# Picking one of the films that contain titanium by its density of states near the Fermi level

Among 15 films that contain titanium, we want one whose density of states near the Fermi level is 0.69 states/eV per atom, within 0.04 states/eV per atom. The density of states near the Fermi level comes from PBEsol calculations in GPAW 26.7.0, one crystal at a time.

The table below shows the mean nearest-neighbour distance for each candidate. These values come from earlier calculations.

```
candidate        crystal structure                     film  mean nearest-neighbour distance (Å)
TiNbRu2(110)               Heusler                    6.6 Å                                 2.62
TiC(001)                         –  11 Å, Ti at the surface                                 2.11
Ti2Zn(001)                       –  11 Å, Ti at the surface                                 2.70
Ti2Pd3(001)                   Cmcm                    6.8 Å                                 2.57
Ti2SiGe(010)                 P-6m2                    5.2 Å                                 2.51
TiAlCoCu(110)                 P4mm                    4.0 Å                                 2.40
Ti2N(001)                 I4_1/amd                    8.8 Å                                 2.05
TiAlCoIr(110)                    –   8 Å, Ti at the surface                                 2.50
TiPtSi2(100)                Pmn2_1                    6.0 Å                                 2.49
TiTa(100)                     Cmmm                    6.5 Å                                 2.73
HfTiSi3Ge(100)                  C2                    6.5 Å                                 2.56
TiAl6Ni(010)                  C2/m                    9.8 Å                                 2.59
ZrTiSi2Ge2(100)                 C2                    4.4 Å                                 2.54
TiCo2Sn(110)               Heusler                    8.5 Å                                 2.45
TiWO4(001)                  P2_1/c                    7.4 Å                                 1.89
```

Among films that contain titanium, the density of states near the Fermi level is mostly higher where the mean nearest-neighbour distance is larger. This is known from earlier results. We choose candidates with it in mind.

The search begins with HfTiSi3Ge(100), which gives 0.59 states/eV per atom. This falls short. We try TiNbRu2(110), with a larger mean nearest-neighbour distance of 2.62 Å. It gives 0.69 states/eV per atom. The search ends here, after two runs. This is the crystal we looked for.